The search concerned 8 crystals of space group Pmn2_1. A minimum direct gap of 1.843 eV, with a tolerance of 0.100 eV, was to be found, and the candidates were calculated one at a time at the PBE level with SIESTA 5.4.2.

Values of mean nearest-neighbour distance from earlier calculations are collected below for all candidates.

| candidate | mean nearest-neighbour distance (Å) |
|---|---|
| MgZnO2 | 1.9980 |
| In2PCl | 2.6653 |
| Ga2PCl | 2.4609 |
| Ca2SeSO6 | 1.8159 |
| HfWO5 | 1.9039 |
| LuHO2 | 1.4675 |
| Al2PCl | 2.2801 |
| SnSiO4 | 1.8856 |

Since, for crystals of space group Pmn2_1, a larger mean nearest-neighbour distance has mostly been accompanied by a smaller minimum direct gap in earlier results, candidates are chosen with this in view. A first calculation for In2PCl gave 0.534 eV. The value falls short of the target. Accordingly, Ga2PCl, whose mean nearest-neighbour distance is smaller at 2.4609 Å, was calculated next and yielded 0.724 eV. Since the last result was too low, a candidate with a smaller mean nearest-neighbour distance was taken. For Al2PCl (2.2801 Å), 1.664 eV was obtained. A result below the target was obtained, so MgZnO2 was selected, having a smaller mean nearest-neighbour distance of 1.9980 Å. The calculation gave 1.910 eV. This crystal meets the tolerance and is recorded as the result of the search, which required four runs.